For RuMo3Si8 (Cmmm), I searched for the share of Mo replaced by Ir that gives a formation energy of −0.24 eV/atom within 0.01 eV/atom, using PBEsol in GPAW 26.7.0. Only 0, 33.3, 66.7 and 100 % can be run, and nothing in between.

The initial calculation at 100 % gives −0.48 eV/atom. Result of the first run is too low, and it was taken at the outermost setting. The search therefore continues on the only side left, with 33.3 %, giving −0.29 eV/atom. Right direction, too short. Going further, to 0 %, gives −0.24 eV/atom. That is within the tolerance of the target, so the search stops here after three runs.